Which of 13 crystals that contain cobalt has a mean nearest-neighbour distance of 1.9913 Å, within 0.0100 Å? The mean nearest-neighbour distance is calculated with PET-OMat-S in UPET, one candidate at a time. The table below gives the known mean atomic mass of every candidate.

```
candidate    structure  mean atomic mass (u)
Al3Co8Si5           P1                 43.30
ScCo4Si          P-6m2                 51.46
Al6Co3AgPt2      P-3m1                 69.73
Al2CoPtRu2        P4mm                 85.02
Co6NiPd             Pm                 64.84
Ti5Co             R-3m                 49.71
Fe2Co3Pd3         P4mm                 75.97
Al5CoRh4          P4/m                 60.55
Li2CoGeO4         P2/m                 26.18
Co2NiCu4Pt        P4mm                 78.23
CoNi4PdSi12       Cmmm                 40.95
Na2FeCoAs2       P-4m2                 51.77
CoW7             Im-3m                168.23
```

Within crystals that contain cobalt, earlier data show that crystals with a higher mean atomic mass mostly also have a larger mean nearest-neighbour distance. This is used to direct the search. For the first candidate, Al3Co8Si5, the mean nearest-neighbour distance is found to be 2.3139 Å. The value lies above the target. The next candidate has a lower mean atomic mass: Li2CoGeO4, at 26.18 u, which gives 1.9949 Å. The crystal therefore meets the requirement, and the search stops after two runs.